Finding a crystal with a wanted minimum direct gap among crystals of space group P6_3/mmc

In this example, the question is which of 12 crystals of space group P6_3/mmc has a minimum direct gap of 2.24 eV, within 0.10 eV. We calculate the minimum direct gap for one candidate at a time, using PBEsol+D3(BJ) in GPAW.

Earlier calculations give the volume per atom of each candidate, listed in the table below.

```
candidate  volume per atom (Å³)
Li3N                       8.13
GeC                       16.94
AlAuO2                    11.01
AlCuO2                     9.83
GaS                       20.62
MgS2                      19.62
LiO                        7.95
AlAgO2                    10.81
GaSe                      23.23
GaCuO2                    10.95
Li2S                      14.75
LiAlO2                     9.77
```

Since earlier results for crystals of space group P6_3/mmc show that a larger volume per atom mostly comes with a smaller minimum direct gap, the volume per atom gives us a hint about where to look.

As a first try, GaCuO2 gives 1.61 eV.

That falls short, so the next candidate is LiO, with a smaller volume per atom of 7.95 Å³. Its result is 2.28 eV.

This is the crystal we were looking for, so the search is finished.